### Finding the biaxial strain in the (11-20) plane at which Ga7Sb3P4 (R3m) reaches a target in-plane stress

To find out at which biaxial strain in the (11-20) plane the in-plane stress of Ga7Sb3P4 (R3m) equals 1.78 GPa to within 0.20 GPa, a series of PET-OMat-S calculations was run in UPET. Only the settings -1.5, -0.75, +0.75 and +1.5 % were available for the runs.

I started with a run at -0.75 %, which gives -0.94 GPa. It is known that more stretching needs more tensile stress. As the current value was too low, this pointed towards +1.5 %, and that run returned 1.77 GPa. That is within the tolerance, so this run concluded the search.